### Solution: the biaxial strain in the (0001) plane needed for a given in-plane stress of Zn2CdS3 (P3m1)

At which biaxial strain in the (0001) plane does the in-plane stress of Zn2CdS3 (P3m1) reach −1.3 GPa, within 0.2 GPa? Calculations with Stillinger-Weber in LAMMPS answer this. Calculations can only be carried out at the following settings: -1.6, -0.8, +0.8 and +1.6 %.

The search begins with a run at −1.6 %, which gives −2.2 GPa. It is known that more stretching needs more tensile stress. Since the value so far is too low, this points the search toward −0.8 %, and that setting gives −1.2 GPa. This is within the tolerance of the target, so the search ends here. If we interpolate between the runs, exactly −1.3 GPa corresponds to about −0.880 %.